# Finding the biaxial strain in the (10-10) plane that gives AlGaAg2O4 (P-6m2) the wanted strain normal to the plane

This search concerns AlGaAg2O4 (P-6m2). We want the biaxial strain in the (10-10) plane at which its strain normal to the plane is -0.625 %, within 0.080 %. All runs use PET-OMat-S in UPET 0.3.1. Pick the setting from this list: -1.6, -0.8, +0.8 and +1.6 %. Other values cannot be run.

At -1.6 %, the first run gives 0.981 %. The value so far is too high. Since a crystal that is stretched in a plane usually gets thinner across it, we move to -0.8 %. It gives 0.477 %. A straight line through the last two runs reaches the target at about +0.95 %. The nearest available setting is +0.8 %. It gives -0.443 %. That was the right direction, but we are not there yet. Next we run at +1.6 %. It gives -0.864 %. Settings +0.8 % and +1.6 % sit next to each other. The target -0.625 % falls between their results. Neither is close enough. The nearer one is +0.8 %, with -0.443 %. Drawing a line between them, we reach the target at about +1.15 %.